**What pressure brings LaYO3 (P3m1) to the wanted mean nearest-neighbour distance**

The task is to find the pressure at which LaYO3 (P3m1) has a mean nearest-neighbour distance of 2.2957 Å, to within 0.0010 Å. The mean nearest-neighbour distance is calculated with PBEsol in Quantum ESPRESSO. The available settings are 0, 1.5, 3 and 6 GPa, and no other values can be run.

At 0 GPa, the first calculation gives 2.3086 Å. The value so far is too high. Since pressure usually brings the atoms closer together, the next setting to try is 1.5 GPa, which gives 2.3024 Å. A straight line through the last two runs reaches the target at about 3.1 GPa. The nearest available setting is 3 GPa, which gives 2.2963 Å. This is within the tolerance of the target, so the search ends here.